# Bulk modulus of Cu (fcc) as a function of share of Cu replaced by Al

This run series determines the share of Cu replaced by Al at which the bulk modulus of Cu (fcc) reaches 85 GPa, within 1 GPa. Each run is a PET-OMAD-S calculation in UPET. The available settings are limited to 0, 25, 75 and 100 %.

The first run is at 25 %. It gives 137 GPa.

The target is lower than this result. A second point is needed to find the direction. At 100 %, the value is 82 GPa.

One result at 25 % and one at 100 % lie on either side of the target. A run at 75 % falls between these settings. Its result is 85 GPa.

This value lies within the tolerance. The search is complete after three runs.